This search goes through 10 crystals of space group R-3m to find a phonon-limited resistivity at 300 K of 19 μΩ cm, within 1 μΩ cm. We calculate the phonon-limited resistivity at 300 K with r2SCAN in the unnamed code for one crystal at a time. The following table collects the Drude plasma energy of the candidates, as earlier calculations give it.

| candidate | Drude plasma energy (eV) |
|---|---|
| HfNiSi4 | 3.50 |
| ZrNiSi4 | 3.29 |
| Ta2Al3Pt | 4.00 |
| Ti2C | 3.76 |
| ScNbC2 | 3.41 |
| TiAlC2 | 5.75 |
| RhIr | 9.87 |
| CoPtO2 | 4.83 |
| Ta3C2 | 5.28 |
| TiNiSi4 | 3.25 |

Earlier results for crystals of space group R-3m guide the search. In these crystals, the phonon-limited resistivity at 300 K is mostly lower when the Drude plasma energy is higher.

Starting with Ti2C, we find a phonon-limited resistivity at 300 K of 30 μΩ cm.

The result lies above the target. We therefore turn to TiAlC2, whose Drude plasma energy of 5.75 eV is higher, and obtain 14 μΩ cm.

From a straight line through the last two results, the target corresponds to a Drude plasma energy of about 5.13 eV. Of the crystals left, Ta3C2 (5.28 eV) fits best and returns 14 μΩ cm.

Since the value is too low, we choose Ta2Al3Pt, with a lower Drude plasma energy of 4.00 eV. The calculation gives 19 μΩ cm.

This crystal is therefore the one the search looks for.